# Finding a crystal with a given minimum direct gap among crystals that contain zinc

Among 15 crystals that contain zinc, we looked for one with a minimum direct gap of 2.05 eV, allowing 0.20 eV, and evaluated the candidates one by one with HSE06 in VASP. All structures were relaxed with r2SCAN before these calculations.

The candidates and their known mean atomic mass are as follows.

| candidate | structure | mean atomic mass (u) |
|---|---|---|
| Zn5TeSe4 | I-4m2 | 77.04 |
| TiZnF6 | R-3 | 28.40 |
| Zn3CdSeS3 | P3m1 | 60.46 |
| Cu2ZnSnSe4 | I-42m | 78.38 |
| ZnCu2GeSe2S2 | Fmm2 | 60.90 |
| Sc3Zn2AlO8 | R-3m | 30.04 |
| Zn3Cd2SeS4 | R3m | 62.82 |
| Zn3Hg3Te5Se | P3m1 | 126.24 |
| MgZnSe2 | P-4m2 | 61.91 |
| ZnS | NiAs type | 48.72 |
| MgZnO2 | Cmmm | 30.42 |
| Zn6Te3Se2S | P3m1 | 80.42 |
| ZnSiP2 | P-4m2 | 38.85 |
| ZnPb2Te2Se | P3m1 | 135.66 |
| MgZn3Te4 | Amm2 | 91.36 |

Since crystals that contain zinc with a higher mean atomic mass have mostly shown a smaller minimum direct gap in earlier results, the candidates are chosen with this in mind.

The first candidate is Zn3CdSeS3, whose minimum direct gap comes out as 2.49 eV.

Since the result is too high, we chose Zn3Cd2SeS4, whose mean atomic mass is higher at 62.82 u, and obtained 2.35 eV.

The value is above the target, and the next candidate therefore has a higher mean atomic mass. For Zn5TeSe4, with 77.04 u, the result is 2.08 eV.

That is close enough to the target, 2.05 eV, and the search ends with this crystal after three runs.